## The shear modulus of crystals that contain nitrogen: a search for a set value

The task is to find a crystal with a shear modulus of 109.76 GPa, within 5.00 GPa. There are 14 crystals that contain nitrogen to choose from. We calculate them one by one with PET-OMAD-S in UPET 0.3.1.

For each candidate, earlier calculations provide the volume per atom. The following table collects them.

```
candidate        structure  volume per atom (Å³)
Ba2BrN                R-3m                 28.46
Ga3InN4             I4/mmm                 10.31
ScAl2GaIn2N6            Cm                 12.75
GaAlN2              P4/mmm                  8.88
La3Ge2N3O4            Immm                 12.59
Ti4MoN5               R-3m                  9.39
ZrW2MoN4              P3m1                 10.38
ZrHf3CN3              Amm2                 11.69
YSc2AlN4                P1                 11.38
Al2In4PN5               Cm                 15.02
Nb5C2N3               Immm                 10.76
LiMgN         half-Heusler                 10.25
Hf6NbC4N3              R3m                 11.75
Zr5HfCN5              P3m1                 11.87
```

The volume per atom helps us here. In earlier results for crystals that contain nitrogen, crystals with a larger volume per atom mostly had a lower shear modulus. Our first choice is Ti4MoN5. The calculated shear modulus is 136.83 GPa. Too high. We need a larger volume per atom, so we take Zr5HfCN5 (11.87 Å³). It gives 140.77 GPa. Against the rule of thumb, Zr5HfCN5 takes us away from the target. The volume per atom is not the only factor. The search continues. To bring the result down, a crystal with a larger volume per atom is needed, and Al2In4PN5, with a volume per atom of 15.02 Å³, gives 54.11 GPa. Linear estimate puts the volume per atom at about 13.00 Å³, so ScAl2GaIn2N6 (12.75 Å³) is next. It gives 72.29 GPa. The result is too low. A crystal with a smaller volume per atom should help. We choose La3Ge2N3O4, at 12.59 Å³, and get 110.88 GPa. This is the crystal we want. It took five runs to find it.